# Finding the share of Al replaced by In that gives AlN (zinc blende) a desired band gap

We want to find the share of Al replaced by In at which AlN (zinc blende) has a band gap of 3.2 eV, to within 0.2 eV, using PBEsol calculations in VASP 6.6.1. Calculations are available only at the following settings: 0, 25, 50, 75 and 100 %.

The first run, at 75 %, gives 0.5 eV.

The value is too low, and the direction to move is not yet known, so a second run follows at 25 %. It yields 2.5 eV.

From a linear estimate based on the last two runs, the target should be reached near 7 %. The closest setting we can use is 0 %, and it yields 3.2 eV.

This is close enough to 3.2 eV to end the search, which took three runs in total.